### Selection from crystals of space group I-4 by mean nearest-neighbour distance

The aim was to find which of 11 crystals of space group I-4 had a mean nearest-neighbour distance of 2.455 Å, within 0.030 Å. The mean nearest-neighbour distance was calculated for one candidate at a time with PET-OMat-S in UPET 0.3.1. Known values of the mean atomic mass for the candidates were as follows:

| candidate | mean atomic mass (u) |
|---|---|
| InCdAgSiSe4 | 84.9 |
| Cu2ZnSnSe4 | 78.4 |
| Cu2HgSnS4 | 71.8 |
| SnC5N8 | 20.8 |
| Li2AlInTe4 | 83.3 |
| Ge5SnN8 | 42.4 |
| Au2GePbSe4 | 123.7 |
| ZnBeGe2N4 | 34.5 |
| ZnGa2Te4 | 102.2 |
| Hf2NbGaO8 | 54.0 |
| CdCu2SiS4 | 49.5 |

The choice was guided by earlier results for crystals of space group I-4, in which a higher mean atomic mass mostly went with a larger mean nearest-neighbour distance.

The first candidate was Hf2NbGaO8, with a mean nearest-neighbour distance of 1.942 Å.

Since the value fell short of the target, InCdAgSiSe4, with its higher mean atomic mass of 84.9 u, was taken next, giving 2.664 Å.

A straight line through the last two results put the target at a mean atomic mass of about 76.0 u. Of the candidates left, Cu2ZnSnSe4 came nearest, at 78.4 u, and gave 2.464 Å.

Its result matched 2.455 Å within the tolerance, which made it the crystal looked for.